# Dependence of the in-plane stress of ScGe2SbTe5 (P3m1) on biaxial strain in the (0001) plane

At which biaxial strain in the (0001) plane does the in-plane stress of ScGe2SbTe5 (P3m1) come to -0.77 GPa, within 0.20 GPa? This is determined from rev-vdW-DF2 calculations carried out in Quantum ESPRESSO 7.5. Within the present scheme, calculations are possible exclusively at -2, -1, +1 and +2 %.

The search begins at -2 %, where the value is -1.77 GPa. The current value is too low. It is known that more stretching needs more tensile stress. The search therefore moves to -1 %, which yields -0.87 GPa. The target, -0.77 GPa, is thus reached within the tolerance after two runs.